This section describes how I searched for the share of Mo replaced by W at which the formation energy of NbMo3Se8 (Pmm2) equals -0.7358 eV/atom within 0.0050 eV/atom, with calculations at the r2SCAN+D3(BJ) level in VASP 6.6.1. Only 0, 33.3, 66.7 and 100 % can be used as settings.

Starting at 100 %, I obtain -0.6995 eV/atom.

First run: an extreme setting, and the value is too high. There is nothing further out in that direction, so the search moves the other way. 66.7 % gives -0.7353 eV/atom.

This is within the tolerance of the target, so I stopped the search here.